The aim is to find which of 8 crystals of three elements has a maximum atomic spin moment of 4.539 μB, to within 0.200 μB. The maximum atomic spin moment is calculated with PBE in CP2K 2026.2, one candidate at a time.

Values of the volume per atom for all candidates, obtained in earlier calculations, are collected in the table below.

| candidate | volume per atom (Å³) |
|---|---|
| Ru2ReSi (Heusler) | 13.98 |
| Rb2MnS2 (Ibam) | 30.97 |
| AlFe2W (Heusler) | 12.48 |
| GaCuF4 (R-3m) | 11.59 |
| K2MnTe2 (Ibam) | 37.19 |
| Al2CoCu (P4mm) | 13.03 |
| Co3AlB (Pm-3m) | 10.60 |
| Mn4SbAs3 (P-6m2) | 17.97 |

For crystals of three elements, previous results indicate that the volume per atom and the maximum atomic spin moment tend to rise together, a larger volume per atom mostly accompanying a larger maximum atomic spin moment. The next candidate is chosen with this in mind. The first calculation, for GaCuF4, yields 0.119 μB. The result is below the target, which points to a crystal with a larger volume per atom. K2MnTe2, whose volume per atom is 37.19 Å³, gives 4.661 μB. This is the crystal sought, as its value is close enough to 4.539 μB.